**Steering the volume per atom of Cu2SiS3 (Cmc2_1) with the biaxial strain in the (001) plane**

The goal is to find the biaxial strain in the (001) plane at which the volume per atom of Cu2SiS3 (Cmc2_1) comes to 16.974 Å³, give or take 0.040 Å³. The tool for this is r2SCAN, run in the unnamed code. Runs were possible at a fixed set of values, namely -3, -2, -1 and 0 %.

The first run, at 0 %, gives 17.447 Å³. The value stands too high at this point. Because stretching a crystal usually gives it more volume, the right move is clear. The search goes to −2 %. There it finds 16.958 Å³. The value falls within the tolerance. With two runs, the search is complete. Interpolating between the calculated points gives about −1.93 % for exactly 16.974 Å³.